# Sifting through crystals with the rutile structure in pursuit of a given density

We look for a crystal with a density of 6.061 g/cm³, within 0.200 g/cm³, among 12 crystals with the rutile structure, calculating one candidate after another with PBEsol in GPAW. For every candidate, the mean atomic mass is known in advance:

<table>
<tr><th>candidate</th><th>mean atomic mass (u)</th></tr>
<tr><td>HfS2</td><td>80.87</td></tr>
<tr><td>RhS2</td><td>55.68</td></tr>
<tr><td>Zr2N</td><td>65.48</td></tr>
<tr><td>BaH2</td><td>46.45</td></tr>
<tr><td>MnO2</td><td>28.98</td></tr>
<tr><td>CdCl2</td><td>61.10</td></tr>
<tr><td>WO2</td><td>71.95</td></tr>
<tr><td>TiH2</td><td>16.63</td></tr>
<tr><td>BiO2</td><td>80.33</td></tr>
<tr><td>MoO2</td><td>42.65</td></tr>
<tr><td>HfO2</td><td>70.16</td></tr>
<tr><td>NbS2</td><td>52.34</td></tr>
</table>

Earlier results for crystals with the rutile structure show that those with a higher mean atomic mass mostly have a higher density as well, which helps to guide the choice. The first candidate is RhS2, with a density of 5.345 g/cm³. To bring the value up, the next choice has a higher mean atomic mass: CdCl2, at 61.10 u, giving 4.106 g/cm³. The result for CdCl2 moved away from the target, against the rule of thumb, so the mean atomic mass is not all that counts. The search goes on. Since the value is below the target, a crystal with a higher mean atomic mass comes next. HfS2, whose mean atomic mass is 80.87 u, yields 6.061 g/cm³. That settles it: this is the crystal that meets the target of 6.061 g/cm³.